Search over strain along [001] under uniaxial stress for a chosen transverse strain of MnCoB2 (Pmn2_1)

This search sought the strain along [001] under uniaxial stress giving MnCoB2 (Pmn2_1) a transverse strain of -0.9 %, within 0.1 %. All runs used CHGNet 0.3.0 with the chgnet package. Runs were possible only at -2.4, -1.2, +1.2 and +2.4 %.

A first calculation at -1.2 % returned 0.4 %. The last value came out too high. As a crystal that is stretched in one direction usually shrinks across it, the appropriate side was clear, and +1.2 % produced -0.4 %.

From a straight line through the last two points, the target lay at about +2.7 %. A run at the nearest available setting, +2.4 %, returned -0.9 %. As this lay within the tolerance, the search stopped here, having used three runs.